The question is which of 12 crystals that contain molybdenum comes within 0.20 g/cm³ of a density of 6.24 g/cm³. Calculations with PBE+D3(BJ) in VASP check one candidate at a time.

The mean atomic mass of every candidate is already known:

```
candidate	structure	mean atomic mass (u)
TaMoSe4	Cm	98.8
VMoSe2S2	P-6m2	61.5
Mo2TeS3	P-6m2	69.3
MoO2	P6_3/mmc	42.6
Ti2VMoS8	P3m1	41.6
TiMo3Se8	Pmm2	80.6
MoSe2	P6_3/mmc	84.6
W3MoSe4S4	P-6m2	91.0
ReMoSe2S2	C2/m	84.0
Mo3SnSe4S4	Pmm2	70.9
TiMoS4	P2/m	45.3
ReMoSeS3	Pm	76.2
```

Earlier results for crystals that contain molybdenum show a trend: the mean atomic masses and densities mostly rise together. This trend steers the choice of the next candidate.

The candidate ReMoSeS3 goes first and gives 7.19 g/cm³. Since the value is too high, we choose Mo2TeS3, whose mean atomic mass is lower at 69.3 u. Its result is 6.13 g/cm³. The result matches the target of 6.24 g/cm³ within the tolerance. This is the crystal the search looks for.